**Finding the right c-axis Drude plasma energy among crystals that contain tungsten**

We looked among 10 crystals that contain tungsten for one whose c-axis Drude plasma energy came to 4.5 eV, within 0.2 eV, calculating one candidate after another with PBEsol in VASP 6.6.1.

Previous calculations supplied the starting point, namely the volume per atom of each candidate, listed here.

```
candidate,volume per atom (Å³)
NbWCN (P3m1),10.53
Ta3W (P4/mmm),17.09
VWN (P4/nmm),10.91
VW2CN2 (P3m1),9.68
AlWMo (I4mm),15.31
NbWMo (I4mm),16.11
Al5W (R32),15.17
VWCN (P3m1),9.46
TaWMoC3 (R3),10.59
Ti3Al2W (P4/mmm),15.80
```

For crystals that contain tungsten, earlier results suggested that a larger volume per atom usually meant a higher c-axis Drude plasma energy, so the search followed that lead.

The calculation for NbWMo, the first candidate, gave 6.7 eV.

The value was too high, pointing to a smaller volume per atom. The next candidate, VWN with 10.91 Å³, gave 2.5 eV.

That was too low, so the next candidate had a larger volume per atom: Al5W, with 15.17 Å³. It gave 4.5 eV.

This was the crystal in question, since its value lay within the tolerance of the target.